We want to find the share of Cu replaced by Pd at which Cu4Ag3Pt (Pmm2) has a distance to the site's neighbours of 2.673 Å, give or take 0.003 Å. To get there we run r2SCAN calculations in VASP. The list of possible settings is short: 0, 6.25, 12.5 and 25 %. Nothing outside that list can be run.

We begin at 6.25 %, which gives 2.716 Å. The value is above the target, and one point doesn't show us the direction. A second run at 0 % gives 2.674 Å. Close enough, so no further runs are needed.